Goal: find the share of Si replaced by Ge at which the density of Si (diamond) is 3.6 g/cm³, give or take 0.1 g/cm³. The calculations are done with PET-OMAD-S in UPET. Only a fixed set of settings is available for runs, namely 0, 25, 50, 87.5 and 100 %.

We start at 0 % and get 2.3 g/cm³. With the first run at one end of the range and its value too low, the remaining choices all lie on one side. Running 50 % gives 3.9 g/cm³. Since the target falls between 0 % and 50 %, the next run is at 25 %, in between. The result is 3.2 g/cm³. The search ends without a match. The target of 3.6 g/cm³ lies between the results for 25 % and 50 %, which are neighbouring settings, but neither result is within the tolerance. The closest is 50 % with 3.9 g/cm³. A straight line between the two results would reach the target at about 39 %.